The hunt through crystals that contain molybdenum for a given mean nearest-neighbour distance

Among 9 crystals that contain molybdenum, we look for one whose mean nearest-neighbour distance is 2.19 Å, give or take 0.03 Å, using r2SCAN in the unnamed code to calculate one candidate after another. We already have the mean atomic mass of each crystal, as listed here.

```
candidate   structure  mean atomic mass (u)
ZrTi2Mo3N6       P3m1                 46.57
Ni4Mo            I4/m                 66.14
ReMoO6         P4/nmm                 47.27
MoSiC2         P6_3mc                 37.01
MoO2         fluorite                 42.65
Ti3MoN4          Pmmm                 36.95
MoGe2          I4/mmm                 80.40
CrW2MoN4         P3m1                 71.46
Al3Mo5         I4/mcm                 70.09
```

Earlier results for crystals that contain molybdenum show that those with a higher mean atomic mass mostly have a larger mean nearest-neighbour distance. This guides the choice of the next candidate.

The first candidate is Al3Mo5, with a mean nearest-neighbour distance of 2.56 Å.

Since the result is too high, the search turns to ReMoO6, whose mean atomic mass is lower at 47.27 u. Its result is 1.81 Å.

The result lies below the target. We move to a crystal with a higher mean atomic mass, Ni4Mo (66.14 u), and get 2.51 Å.

Across three runs, the results and the guiding rule narrowed the likely mean atomic mass of the wanted crystal to between 47.27 u and 66.14 u. Yet the list of untried candidates holds none in that range. The search therefore closes with Ni4Mo as the closest result, at 2.51 Å.